## Finding the biaxial strain in the (0001) plane that sets the mean nearest-neighbour distance of RbC8 (P6/mmm)

This search looks for the biaxial strain in the (0001) plane at which the mean nearest-neighbour distance of RbC8 (P6/mmm) comes to 1.6274 Å, within 0.0010 Å. Each run uses PBE in VASP. Only the values -1, 0, +1 and +2 % can be sampled in the calculations.

The search begins at 0 %, which gives 1.6376 Å.

The value so far is too high. We know that stretching a crystal usually moves its atoms apart. The next run therefore used -1 %. It gave 1.6277 Å.

This meets the target of 1.6274 Å within the tolerance. The search ends.